## Volume per atom of AlGa3As2P2 (Cm) as a function of strain along [001] under uniaxial stress

For AlGa3As2P2 (Cm), the strain along [001] under uniaxial stress is sought at which the volume per atom equals 21.79 Å³, within 0.02 Å³. Calculations with PBE+D3(BJ), carried out in SIESTA, provide the answer. Calculations can be performed only at the following settings: -1.5, -0.75, 0, +0.75 and +1.5 %.

A first calculation at -1.5 % yields 21.63 Å³.

The value obtained so far is too low. Since stretching a crystal usually gives it more volume, the next run is made at 0 %, which gives 21.80 Å³.

The deviation from the target is within the tolerance, and the search ends here.

An interpolation between the runs places the exact value of 21.79 Å³ at approximately -0.088 %.